Using r2SCAN in VASP, I searched for the biaxial strain in the (001) plane at which the volume per atom of Ag5Cl4F (I4/mmm) equals 21.48 Å³, within a tolerance of 0.06 Å³. As it stands, we can compute results at -1.2, 0, +1.2 and +2.4 % and at no other settings.

The calculation at 0 %, the first of the series, gave 21.31 Å³. With the result too low, I relied on the fact that stretching a crystal usually gives it more volume. That points towards +2.4 %, which gave 21.88 Å³.

On a straight line through the two latest runs, the target falls at about +0.7 %. The run at +1.2 %, the closest available, gave 21.59 Å³. The target of 21.48 Å³ falls between the results for the neighbouring settings 0 % and +1.2 %. Since neither result is within the tolerance, no setting qualifies. The best available is +1.2 %, with 21.59 Å³, and a linear estimate between the two results gives about +0.7 %.